Runs with PBEsol in Quantum ESPRESSO 7.5 are used to find the share of Mo replaced by Ti at which MoB2 (P6/mmm) reaches a maximum zone-centre vibration frequency of 890 cm⁻¹. A deviation of up to 2 cm⁻¹ is accepted. Calculations are available only at 0, 33.3, 66.7 and 100 %.

The search starts at 100 %. The result is 910 cm⁻¹. The first run used an extreme setting. Its value was too high. Only settings on one side remain. The next run uses 66.7 %. It gives 896 cm⁻¹. The value moved toward the target but did not reach it. A run further on, at 33.3 %, gives 891 cm⁻¹. The target of 890 cm⁻¹ is reached within the tolerance. The search ends after three runs.